The aim of this numerical experiment is to find the biaxial strain in the (001) plane at which the mean nearest-neighbour distance of FeCoNiPt (Pmmm) reaches 2.6093 Å, within 0.0020 Å, using PBE calculations in VASP. Only the settings -1, 0, +1 and +2 % are admissible in the runs, which means that the search proceeds over these values alone.

A first calculation at 0 % gives a value of 2.5798 Å. As the current result is too low and stretching a crystal usually moves its atoms apart, the search continues on the side this indicates, with +1 %. That run gives 2.6055 Å. The change moved the value toward the target without reaching it. The next run is therefore made further on, at +2 %, and yields 2.6101 Å. The target of 2.6093 Å is thus met within the tolerance, which concludes the search. If the runs are interpolated, the setting at which the value is exactly 2.6093 Å comes to about +1.83 %.